## Search among crystals that contain tin for a target minimum direct gap

Goal: find among 13 crystals that contain tin a crystal whose minimum direct gap is 3.8 eV, within 0.1 eV. Each candidate was calculated separately with SCAN in VASP 6.6.1. Before these calculations, all structures had already been relaxed with LDA.

The candidates and their already known mean atomic masses were as follows.

```json
[
  {"candidate": "MoSn2 (P6_222)", "mean atomic mass (u)": 111.12},
  {"candidate": "Hf3SnO8 (P3m1)", "mean atomic mass (u)": 65.18},
  {"candidate": "Sr2TiSnO6 (I4/m)", "mean atomic mass (u)": 43.78},
  {"candidate": "SiGeSnN4 (P2_1/m)", "mean atomic mass (u)": 39.35},
  {"candidate": "Si2Ge3SnN8 (Pm)", "mean atomic mass (u)": 36.06},
  {"candidate": "Ba2TiSnO6 (Fm-3m)", "mean atomic mass (u)": 53.72},
  {"candidate": "Ca2TiSnO6 (I4/m)", "mean atomic mass (u)": 34.27},
  {"candidate": "Mg2TiSn3O10 (Cm)", "mean atomic mass (u)": 38.29},
  {"candidate": "SnPbTe2 (R-3m)", "mean atomic mass (u)": 145.28},
  {"candidate": "SnSiO4 (Cmmm)", "mean atomic mass (u)": 35.13},
  {"candidate": "GeSn5N8 (Pm)", "mean atomic mass (u)": 55.59},
  {"candidate": "Sn3N4 (P6_3/m)", "mean atomic mass (u)": 58.88},
  {"candidate": "TiSnPb2O6 (I4/m)", "mean atomic mass (u)": 67.70}
]
```

For crystals that contain tin, earlier results indicated that the minimum direct gap is mostly smaller where the mean atomic mass is higher. The choice was guided by this.

A first calculation for SnPbTe2 gave 0.3 eV. Too low. The next candidate, TiSnPb2O6, had a lower mean atomic mass of 67.70 u and came out at 2.8 eV. A straight line through the last two results put the target at a mean atomic mass of about 36.67 u. The nearest remaining candidate was Si2Ge3SnN8 (36.06 u), which gave 2.9 eV. The result fell short of the target, so we went to Ca2TiSnO6, whose mean atomic mass of 34.27 u is lower. It gave 3.8 eV. It was within the tolerance, so this crystal was the one sought and the search stopped.